Tuning the volume per atom of AlCo (CsCl type) by pressure

At which pressure does the volume per atom of AlCo (CsCl type) come to 11.3 Å³, within 0.1 Å³? The question is addressed by calculations with PET-OMat-S, carried out in UPET 0.3.1. Because the runs were restricted to 0, 5, 10 and 15 GPa, intermediate settings are not considered here.

The search begins at 0 GPa, where the result is 11.6 Å³.

Given that pressure lowers the volume per atom, and that the present value is too high, the setting 5 GPa follows. Its result is 11.3 Å³.

In total two runs were needed, as this result falls within the tolerance.